## Solving for the strain along [11-20] under uniaxial stress at which Si2GeSn (R3m) reaches a target volume per atom

At which strain along [11-20] under uniaxial stress does the volume per atom of Si2GeSn (R3m) come to 24.686 Å³, within 0.010 Å³? We answer this with PBE calculations in the unnamed plane-wave code. We can run the calculation at -1.5, -1, -0.5 and 0 %, and at no other setting.

At 0 %, the first run yields 24.821 Å³. The value so far is too high. We know that stretching a crystal usually gives it more volume. The next setting is therefore -1 %. It gives 24.682 Å³. That lies within the tolerance. The search took two runs. For exactly 24.686 Å³, interpolation gives a setting of about -0.971 %.